**Biaxial strain in the (0001) plane and the in-plane stress of Ni4Pt (R-3m)**

Calculations with PBE in VASP were run to find the biaxial strain in the (0001) plane that brings the in-plane stress of Ni4Pt (R-3m) to -7.2 GPa, within 1.0 GPa. At present, runs can be set up at -2, -1, +1 and +2 % only.

With the first setting, -1 %, the value is -4.4 GPa.

So far the value is too high. Since more stretching needs more tensile stress, the next setting lies on the side that corrects this, and -2 % gives -9.3 GPa.

Although -7.2 GPa lies between the results for -2 % and -1 %, two neighbouring settings, neither is within the tolerance, and the search stops without a match. The nearer is -2 %, giving -9.3 GPa. Linear interpolation between them reaches the target at about -1.6 %.